### A search among crystals that contain tellurium for a specified effective hole mass

This brief records a search among 10 crystals that contain tellurium for an effective hole mass of 1.623 mₑ (tolerance 0.060 mₑ). Each candidate is calculated in turn with GPAW at the WC level. All calculations start from geometries previously relaxed with r2SCAN. Values of the band gap, known from earlier calculations, are listed for all candidates below.

\begin{tabular}{lrr}
\hline
candidate & structure & band gap (eV) \\
\hline
Mg4Te3Se & P-4m2 & 2.1 \\
AlGaAg2Te4 & I-4 & 0.6 \\
Ga4Te2Se3S & Cm & 1.7 \\
Ti3Ag2P6TeO24 & R3 & 2.1 \\
InCu2BTe4 & I-4 & 0.6 \\
Zn3Te2Se & Imm2 & 1.0 \\
GeSnTeSe & R3m & 0.3 \\
KTeCN & Pbcm & 2.8 \\
CsAu3Te2 & P-3m1 & 2.0 \\
Cd4Te3Se & Pmm2 & 0.4 \\
\hline
\end{tabular}

In earlier results for crystals that contain tellurium, the band gap and the effective hole mass mostly rise together, so that a larger band gap tends to accompany a larger effective hole mass. This informs the choice of candidate.

The first result, for AlGaAg2Te4, is 0.163 mₑ. Being too low, the last result points to a larger band gap. Ga4Te2Se3S, with 1.7 eV, is calculated next and gives 0.429 mₑ. The last value being too low, KTeCN follows, with a larger band gap of 2.8 eV. It returns 1.597 mₑ. Since the value is sufficiently close to the target of 1.623 mₑ, this is the crystal that was being looked for. The search required three runs.